**Tuning the mean nearest-neighbour distance of Ce2InCoAg (Pmc2_1) by biaxial strain in the (100) plane**

At which biaxial strain in the (100) plane does the mean nearest-neighbour distance of Ce2InCoAg (Pmc2_1) reach 2.7271 Å, within 0.0010 Å? We answer this with calculations using MACE-MPA-0 in MACE 0.3.16. Runs can be done at -2, -1, 0, +1 and +2 %, and at no other setting.

At 0 %, the first run gives 2.7315 Å. The next run uses -1 % and gives 2.7267 Å. This choice follows from two facts: the value so far is too high, and stretching a crystal usually moves its atoms apart. With 2.7267 Å at -1 %, the target of 2.7271 Å is met.